This search covers 10 crystals of three elements. The target effective electron mass is 0.139 mₑ, with a tolerance of 0.020 mₑ. One candidate at a time is calculated with PW91, using GPAW. Before these calculations, the structures were relaxed with another method. That method was PBEsol. Earlier calculations give the band gap of each candidate. The table lists them.

| candidate | structure | band gap (eV) |
|---|---|---|
| Ga3AsP2 | P3m1 | 1.264 |
| Zn2SeS | P3m1 | 1.425 |
| AlGa2N3 | Imm2 | 2.588 |
| ZnCd2Te3 | Imm2 | 0.828 |
| MgSnO2 | P2_1/m | 1.781 |
| Al3PN2 | Cmc2_1 | 2.528 |
| ZnHgS2 | P3m1 | 0.448 |
| AlCuO2 | P6_3/mmc | 2.012 |
| MgZn2Se3 | I-4m2 | 1.673 |
| SiTe2O6 | P2_1/c | 3.436 |

Earlier results for crystals of three elements show a pattern. Those with a larger band gap mostly have a larger effective electron mass. This guides our choice among them. MgSnO2 is the first candidate. It gives an effective electron mass of 0.650 mₑ. The value is too high. We therefore choose a crystal with a smaller band gap. That crystal is ZnHgS2, with 0.448 eV. It gives 0.073 mₑ. Drawing a straight line through the two latest results gives a band gap of about 0.600 eV. The nearest candidate left is ZnCd2Te3, with a band gap of 0.828 eV. Its result is 0.069 mₑ. The value for ZnCd2Te3 went away from the target. This contradicts the rule of thumb. The band gap is only part of the picture. The search goes on from here. Since the result is too low, the next candidate has a larger band gap. It is Ga3AsP2, whose band gap is 1.264 eV. The calculation gives 0.092 mₑ. This result is too low. A crystal with a larger band gap is tried next. That is Zn2SeS, with a band gap of 1.425 eV. It gives 0.136 mₑ. This value is close enough to 0.139 mₑ. The search is complete after five runs.